Matching a wanted density within crystals with the rutile structure

This section looks for a density of 4.368 g/cm³, within 0.200 g/cm³, among 10 crystals with the rutile structure. We compute the density of each candidate separately, with r2SCAN in the unnamed plane-wave code. We already know the mean atomic mass of every candidate. The values are listed here.

```
candidate  mean atomic mass (u)
TiSe2                      68.6
SnO2                       50.2
IrS2                       85.4
SiSe2                      62.0
TiS2                       37.3
SiO2                       20.0
CrBr2                      70.6
TiO2                       26.6
IrSe2                     116.7
SiS2                       30.7
```

The choice follows a trend seen in earlier results for crystals with the rutile structure. Those with a higher mean atomic mass mostly have a higher density. First comes TiSe2. Its result is 5.009 g/cm³. This lies above the target. We therefore try SiSe2, whose mean atomic mass is lower, at 62.0 u. Its result is 4.665 g/cm³. The last two results suggest, on a straight line, a mean atomic mass of about 56.3 u. So SnO2 comes next, with 50.2 u. It gives 6.902 g/cm³. The result for SnO2 moved away from the target. This goes against the rule of thumb. So the mean atomic mass is not all that counts. The search goes on. Since the result is too high, TiO2 comes next. Its mean atomic mass of 26.6 u is lower. The calculation gives 4.250 g/cm³. The crystal matches the target within the tolerance. The search ends.